Target: a volume per atom of 16.15 Å³ for Mo (bcc), within 0.10 Å³. The setting varied is share of Mo replaced by Ta, and each run is carried out with EAM in LAMMPS 22 Jul 2025. The workflow supports runs at the following settings only: 0, 25, 50, 75 and 100 %.

At 50 %, the initial run yields 16.72 Å³.

The result exceeds the target. To establish the direction, a further run is made at 100 %, returning 18.01 Å³.

A linear estimate from the last two results puts the target at roughly 28 %, so the next run is at 25 %. It gives 16.09 Å³.

This lies within the tolerance, so the search ends.